Here we search for the pressure that gives ZnCu2PbSe4 (I-4) a density of 6.38 g/cm³, to within 0.03 g/cm³. The calculations are done with HSE06, using the unnamed plane-wave code. We cannot choose any setting we like here. The only ones we can run are 0, 2, 4 and 6 GPa.

As a starting point we choose 6 GPa, and the calculation gives 6.71 g/cm³. The value so far is too high. We know that pressure raises the density, so the next setting should lie on the side this points to. We try 4 GPa, which gives 6.55 g/cm³.

If we draw a straight line through the last two results, it meets the target at roughly 1.9 GPa. We take the closest available setting, 2 GPa, and get 6.36 g/cm³. That result lies within the tolerance, and we can stop here. The search took three runs.